# The ionisation energy of films with (010) faces: a targeted search

Which of 11 films with (010) faces has an ionisation energy of 5.03 eV, within 0.06 eV? The candidates are calculated one by one with PBE in SIESTA 5.4.2. The calculations were performed on structures relaxed beforehand with PBEsol. Earlier calculations provide the band gap for each candidate, as given in the following table.

| candidate | crystal structure | film | band gap (eV) |
|---|---|---|---|
| Ga2InP3(010) | Imm2 | 17.7 Å | 0.864 |
| Ge4Te2SeS(010) | Cm | 10.0 Å | 0.678 |
| Zn2SeS(010) | Cm | 7.8 Å | 2.642 |
| SiGe(010) | Imm2 | 19.4 Å, H-capped | 0.412 |
| LiAsSe2(010) | Cc | 13.5 Å | 0.667 |
| Cu2SnS3(010) | Cc | 17.2 Å | 0.189 |
| SnS(010) | Pnma | 4.0 Å | 1.210 |
| Zn3CdO4(010) | Cm | 8.3 Å | 1.178 |
| HgPb3Te3Se(010) | Amm2 | 6.1 Å | 0.603 |
| Ga2Se3(010) | Cc | 5.8 Å | 1.442 |
| Cd5Te4Se(010) | R3m | 6.8 Å | 1.721 |

In earlier results for films with (010) faces, the band gap and the ionisation energy mostly rise together: a larger band gap goes with a higher ionisation energy. This is used to select candidates.

The first crystal calculated is Cd5Te4Se(010), with the result 5.19 eV.

Since the value is too high, a candidate with a smaller band gap follows, namely SnS(010) with 1.210 eV. The calculation gives 5.06 eV.

Having reached the target after two runs, the search ends with this crystal.